The aim was to find which of 8 strontium vacancies had a defect formation energy of 6.36 eV, within 0.20 eV. The defect formation energy was calculated with PBE in GPAW 26.7.0, one candidate at a time.

Earlier calculations had already given the outward shift of the neighbours of every candidate. These values were as follows.

\begin{tabular}{lrrr}
\hline
candidate & crystal structure & defect & mean outward shift of neighbours (Å) \\
\hline
SrGa2H2 & P-3m1 & Sr vacancy, cell of 29 atoms & 0.06 \\
BaSrF4 & Pmn2\_1 & Sr vacancy, cell of 23 atoms & 0.24 \\
Sr2ZrSnO6 & I4/m & Sr vacancy, cell of 29 atoms & 0.13 \\
SrCaBr4 & R-3m & Sr vacancy, cell of 23 atoms & 0.11 \\
SrGe2 & CdI2 type & Sr vacancy, cell of 26 atoms & -0.02 \\
SrLi4 & P6\_3/mmc & Sr vacancy, cell of 29 atoms & 0.00 \\
SrS & rock salt & Sr vacancy, cell of 31 atoms & 0.11 \\
SrI2 & fluorite & Sr vacancy, cell of 23 atoms & 0.12 \\
\hline
\end{tabular}

Since earlier results for strontium vacancies had mostly paired a larger outward shift of the neighbours with a higher defect formation energy, this relation was used to pick the next candidate.

First, the Sr vacancy in SrGa2H2 was calculated, giving 3.29 eV.

The value lay below the target. The Sr vacancy in SrI2, with a larger outward shift of the neighbours of 0.12 Å, was calculated next and gave 6.38 eV.

This crystal met the tolerance, and the search stopped after two runs.